Task: find the share of S replaced by Se at which WS2 (single layer) has a lattice parameter a of 3.2848 Å (tolerance 0.0100 Å). Calculations are run with CHGNet 0.3.0 in the chgnet package. Runs are possible only at the following settings: 0, 12.5, 62.5, 87.5 and 100 %.

Starting at 87.5 %, a value of 3.3372 Å is found.

Result too high. A second setting, 62.5 %, is tested to fix the direction. It gives 3.2825 Å.

This falls within the tolerance, so no further settings were tried.